At which biaxial strain in the (100) plane does Ti6CN5 (C2/m) have a mean nearest-neighbour distance of 2.1198 Å? Tolerance 0.0010 Å. Runs use PET-OMat-S in UPET. Settings are limited to 0, +0.75, +1.5 and +2.25 %. Other values cannot be run.

Started at +1.5 %. Result: 2.1264 Å. +0.75 % is next, because stretching a crystal usually moves its atoms apart and the value so far is too high. It gives 2.1198 Å. That is within the tolerance. We stop here.